This search looks for the strain along a shortest lattice vector under uniaxial stress at which the electron affinity of Sb2Te3 (single layer) equals 4.28 eV, to within 0.01 eV. All runs are done with LDA in SIESTA. Only -1.6, -0.8, 0, +0.8 and +1.6 % are possible as settings for the runs.

At +1.6 %, the first value is 4.48 eV. The first run used a setting at one end of the range, and its result was too high. Only settings on one side of it remain. The next run uses +0.8 % and gives 4.42 eV. By a linear estimate from the last two runs, the target lies at about −1.07 %. The next run uses the nearest setting, −0.8 %, and gives 4.31 eV. A straight line through the last two runs reaches the target at about −1.24 %. The nearest available setting is −1.6 %, which gives 4.28 eV. This is within tolerance: 4.28 eV at −1.6 %. The search stops here, after four runs.